Using PBEsol in GPAW 26.7.0, we calculate the volume per atom of SnTe (rock salt) at several settings of the biaxial strain in the (110) plane, looking for the one that gives 30.1 Å³ within 0.1 Å³. Runs are available at -2, -1, 0, +1 and +2 % and at no other settings.

Our starting point is 0 %, which gives 30.9 Å³. The result is too high, and stretching a crystal usually gives it more volume. Following that, we choose −1 % for the next run and obtain 30.5 Å³. A straight line through the last two runs reaches the target at about −2.0 %. The nearest available setting is −2 %, which gives 30.1 Å³. This result is close enough to the target, so the search stops after three runs.